## Adjusting the strain along [001] under uniaxial stress to obtain a given mean nearest-neighbour distance in Ti2Ta2AlRu5 (Amm2)

To find the strain along [001] under uniaxial stress for which the mean nearest-neighbour distance of Ti2Ta2AlRu5 (Amm2) is 2.6223 Å (within 0.0020 Å), I ran a series of r2SCAN calculations in VASP. Only -2, -1, 0, +1 and +2 % can be used as settings.

A first run at 0 % results in 2.6419 Å. I found the value to be too high. As stretching a crystal usually moves its atoms apart, the next setting to try was -1 %, and it gave 2.6326 Å. Drawing a straight line through the two most recent results puts the target at roughly -2.1 %. The nearest setting I can use is -2 %. It gives 2.6210 Å. The value is within the tolerance, so the search was complete after three runs.